This search aims to find which of 11 crystals that contain indium reaches a minimum direct gap of 3.6 eV, to within 0.1 eV. The calculations use PBEsol in VASP 6.6.1, one crystal after another.

What earlier calculations tell us about the formation energy of the candidates is summarised in this table.

| candidate | formation energy (eV/atom) |
|---|---|
| LaScIn2O6 (R32) | -2.46 |
| Sc5In2N7 (I-4m2) | -1.23 |
| ScInSi2O7 (C2) | -2.81 |
| Al3Ga3InAs7 (Cm) | -0.34 |
| InCuF4 (C2/m) | -1.92 |
| Al5In3As8 (Cm) | -0.33 |
| Ga5In2N7 (I-4m2) | -0.41 |
| Cs2LiInBr6 (P4/mmm) | -1.48 |
| Y2GaInN4 (P2/m) | -0.89 |
| In5As2P3 (C2) | -0.20 |
| AlIn2As2P (P3m1) | -0.26 |

Earlier results for crystals that contain indium offer a useful guide: among them, a higher formation energy mostly goes with a smaller minimum direct gap. That pattern shapes the choice of which candidate to try. The search starts with Ga5In2N7, which gives 0.7 eV. The result falls short, which calls for a crystal with a lower formation energy. The choice falls on LaScIn2O6, at -2.46 eV/atom, and the calculation gives 2.9 eV. The value lies below the target. A lower formation energy is needed, and ScInSi2O7, with -2.81 eV/atom, gives 3.6 eV. This result is close enough to the target of 3.6 eV, which makes this crystal the one sought.